We go through 12 crystals that contain selenium one at a time, computing the shear modulus with r2SCAN+rVV10 in the unnamed code, until one lands within 1.0 GPa of 15.7 GPa.

Earlier calculations give the volume per atom for each candidate, listed in the table below.

| candidate | structure | volume per atom (Å³) |
|---|---|---|
| InAgSe2 | I-42d | 27.598 |
| Hf3Te5Se | R3 | 30.093 |
| Se2C | Pa-3 | 29.353 |
| TaSe2 | CdI2 type | 22.134 |
| Ni2SeS | P-6m2 | 14.050 |
| WMoSe4 | P-6m2 | 20.657 |
| VSnSe4 | C2/m | 23.375 |
| Ge2SeS | Pmc2_1 | 22.392 |
| SnSeS | P3m1 | 24.680 |
| Cd2SeS | P4/mmm | 21.325 |
| WMoSe2S2 | P-6m2 | 19.326 |
| PtSeO | P3m1 | 15.009 |

Within crystals that contain selenium, earlier results show that a larger volume per atom mostly means a lower shear modulus. The search relies on this rule for these crystals only.

We start with Se2C and get 3.7 GPa. Since the value is too low, we try VSnSe4, which has a smaller volume per atom (23.375 Å³). Result: 16.1 GPa. That matches 15.7 GPa, and the search ends with this crystal after two runs.